**Screening crystals of space group P3_121 by band gap**

Which of 8 crystals of space group P3_121 has a band gap of 3.690 eV, within 0.200 eV? We calculate the band gap with PW91 in GPAW, one candidate at a time. Structure relaxation precedes these calculations and uses PBEsol.

The table gives the known mean atomic mass of each candidate.

| candidate | mean atomic mass (u) |
|---|---|
| SiSe2 | 62 |
| In2O3 | 56 |
| Al2O3 | 20 |
| Ga2O3 | 37 |
| GeSe2 | 77 |
| SiO2 | 20 |
| TiO2 | 27 |
| B2O3 | 14 |

Among crystals of space group P3_121, earlier results show that a higher mean atomic mass mostly goes with a smaller band gap. This guides the choice. The candidate GeSe2 goes first and gives 0.936 eV. That is too low, so the next candidate has a lower mean atomic mass: In2O3, at 56 u. It gives 0.360 eV. The result for In2O3 moves away from the target, against the rule of thumb, so the mean atomic mass does not decide everything. Since the value is too low, we choose Al2O3, whose mean atomic mass is lower at 20 u. Its result is 3.721 eV. This is the crystal sought. The search takes three runs in all.